Finding the pressure that gives Sr2Hf2TeO5 (I422) a chosen lattice parameter a

Calculations with r2SCAN in VASP are used to find the pressure at which the lattice parameter a of Sr2Hf2TeO5 (I422) comes to 5.757 Å, within 0.004 Å. Calculations can be run only at the settings 0, 2, 4 and 6 GPa, so the answer has to be taken from among these values.

A first run is made at 2 GPa. It gives 5.814 Å. Here the value is too high, and pressure usually shortens the lattice parameters. This points to 6 GPa as the next setting, which yields 5.757 Å. This meets the target of 5.757 Å within the tolerance, and no further runs are needed.